# A target density of states near the Fermi level among crystals that contain lanthanum

Among 8 crystals that contain lanthanum, one with a density of states near the Fermi level within 0.02 states/eV per atom of 0.42 states/eV per atom is sought. Calculations with PBE in CP2K 2026.2 are run for one candidate at a time. The geometries come from an earlier relaxation with PBEsol.

Already available for all candidates is the mean atomic mass, given in this table.

```
candidate,structure,mean atomic mass (u)
La2VAlO6,P4/mmm,45.17
La2MnAlO6,P4/mmm,45.57
LaAl2PbO6,R32,49.61
La2Sc2SiPb,I4mm,100.50
LaZn2,P6/mmm,89.89
LaScNiO4,I4mm,43.79
LaGa2InS6,P4/mmm,58.55
La2GaRuO6,I4/m,54.46
```

Earlier results for crystals that contain lanthanum show that those with a higher mean atomic mass mostly have a higher density of states near the Fermi level. This guides the choice of candidates. First in line is LaGa2InS6, with a density of states near the Fermi level of 0.71 states/eV per atom. Too high. The search turns to La2VAlO6, whose mean atomic mass of 45.17 u is lower, and finds 0.22 states/eV per atom. Drawing a straight line through the last two points, the target lies near a mean atomic mass of 50.63 u. The closest candidate left is LaAl2PbO6, at 49.61 u, with a result of 0.25 states/eV per atom. Since the value is below the target, a candidate with a higher mean atomic mass is chosen: La2GaRuO6, at 54.46 u. Its result is 0.47 states/eV per atom. No crystal was found. The search rule, together with the values computed so far, places the wanted mean atomic mass between 49.61 u and 54.46 u. None of the candidates not yet computed lies in this window. For reference, the nearest result was that of La2GaRuO6: 0.47 states/eV per atom.